The strain along [0001] under uniaxial stress is varied until the minimum direct gap of ScInN2 (P-3m1) equals 1.110 eV to within 0.020 eV. Each run is a calculation with PBE in CP2K. Runs can be carried out at -2.4, -1.2, 0, +1.2 and +2.4 % only.

Starting at +1.2 %, the value obtained is 1.055 eV.

This is too low. Since a single run does not show in which direction to move, a second run is made at 0 %, giving 1.151 eV.

For the neighbouring settings 0 % and +1.2 %, the calculated values enclose the target of 1.110 eV. Neither is within the tolerance, so the search closes without a result. The closest value, 1.151 eV, belongs to 0 %, and a linear estimate places the target near +0.5 %.